Calculations with PBE in VASP were used to determine at which thickness of a hydrogen-capped film with (110) faces the band gap of GeSiC2 (I-42d) comes to 2.268 eV, within 0.030 eV. Runs are available at 6.4, 7.9, 9.5 and 11.1 Å and at no other settings, which means the setting in question can only be one of these.

The initial run is made at 9.5 Å and gives 2.180 eV. Being too low, this value calls for a second run to settle the direction, made at 6.4 Å and giving 2.578 eV.

Since the results at 6.4 Å and 9.5 Å bracket the target, 7.9 Å, which lies between them, is tried next. It gives 2.286 eV. This lies within the tolerance, so the search ends here after three runs.